GaN (wurtzite), lattice parameter a. Want 3.12 Å, within 0.01 Å. Will scan pressure. LDA calculations in CP2K. We can compute at 0, 3, 6 and 9 GPa and at no other settings.

Initial setting 0 GPa. Got 3.17 Å. Value too high at this point. Pressure usually shortens the lattice parameters, so we try 6 GPa next. The run gives 3.14 Å. From a straight line through the last two results: about 10.0 GPa. Nearest setting, 9 GPa, gives 3.12 Å. This meets the target of 3.12 Å. Done after three runs.